Search for a target volume per atom among crystals that contain tin

Which of 9 crystals that contain tin comes to a volume per atom of 13.874 Å³, within 0.500 Å³, was determined through successive PBE+D3(BJ) calculations in CP2K 2026.2, one candidate per run. The following table lists the candidates with their previously known mean atomic masses.

| candidate | mean atomic mass (u) |
|---|---|
| Sn4As3P (Pm-3m) | 91.3 |
| GeSnSeC (R3m) | 70.6 |
| SrSnO3 (P6_3/mmc) | 50.9 |
| InSn (NiAs type) | 116.8 |
| Sn9Pb (C2) | 127.6 |
| SnP (I4mm) | 74.8 |
| SnP2 (Pa-3) | 60.2 |
| SrSn2PbO6 (Pmm2) | 62.8 |
| RbKSn2I6 (P4/mmm) | 112.3 |

For crystals that contain tin, earlier calculations indicate that the volume per atom is mostly larger where the mean atomic mass is higher. The search made use of this.

1. For Sn4As3P, the first crystal calculated, the volume per atom is 23.290 Å³.
2. This is too high, so a crystal with a lower mean atomic mass is taken next: SrSn2PbO6, with a mean atomic mass of 62.8 u. It gives 14.041 Å³.

Its result meets the target of 13.874 Å³ within the tolerance, which identifies it as the crystal sought.